Setting the volume per atom of Al2Au (antifluorite) by varying the biaxial strain in the (110) plane

The task is to find the biaxial strain in the (110) plane that brings the volume per atom of Al2Au (antifluorite) to 18.369 Å³, within 0.020 Å³. Each run is a calculation with PBEsol in GPAW 26.7.0. Only the settings -0.8, 0, +0.8 and +1.6 % can be computed. Values between them are not available.

The first setting is 0 %. It gives 18.104 Å³.

The current value is too low. We recall that stretching a crystal usually gives it more volume. This points to +1.6 % as the next setting, and the calculation gives 18.378 Å³.

The result is close enough to 18.369 Å³. The search is complete after two runs.